For Ti3SiO8 (C2/m), the biaxial strain in the (001) plane is varied until the mean nearest-neighbour distance equals 1.8954 Å within 0.0010 Å. Each run is a rigid-ion Morse calculation in LAMMPS 22 Jul 2025. The accessible settings are limited to -2, -1, 0, +1 and +2 %.

Starting at 0 %, the calculation gives 1.8844 Å.
Value so far: too low. Known behaviour: stretching a crystal usually moves its atoms apart. Next setting: +2 %, result 1.8951 Å.
This is within tolerance of the target, and the search ends.